Calculations with rev-vdW-DF2, carried out in Quantum ESPRESSO for one candidate after another, are used to find which of 12 crystals that contain fluorine has a band gap of 0.541 eV within 0.100 eV.

For every candidate the formation energy is already known from earlier calculations. The table below collects these values.

\begin{tabular}{lrr}
\hline
candidate & structure & formation energy (eV/atom) \\
\hline
NbInF8 & Amm2 & -2.86 \\
I3ClF12 & Cm & -1.33 \\
AuSbF4 & Cmmm & -1.48 \\
AgF2 & Pbca & -1.17 \\
SnPbPF & Amm2 & -0.66 \\
SnPbF4 & P4/nmm & -2.42 \\
SnPbSbF & Amm2 & -0.64 \\
SiSnSe2F2 & Pmn2\_1 & -1.31 \\
SnPbI2F2 & P4mm & -1.63 \\
SiSnTe2F2 & Pmn2\_1 & -1.21 \\
BaSnF4 & P4/nmm & -3.24 \\
Ta2I2F11 & C2 & -2.79 \\
\hline
\end{tabular}

Previous results for crystals that contain fluorine indicate that a higher formation energy mostly comes with a smaller band gap. Candidates are chosen with this in mind.

The search starts with SnPbSbF. Its band gap is 0.000 eV. The result lies below the target. The next candidate therefore has a lower formation energy, namely AgF2 at -1.17 eV/atom, and gives 0.000 eV. Being too low, the value points to a lower formation energy. Accordingly, AuSbF4 (-1.48 eV/atom) is calculated next, giving 0.517 eV. The crystal sought is therefore this one, found within the tolerance of the target after three runs.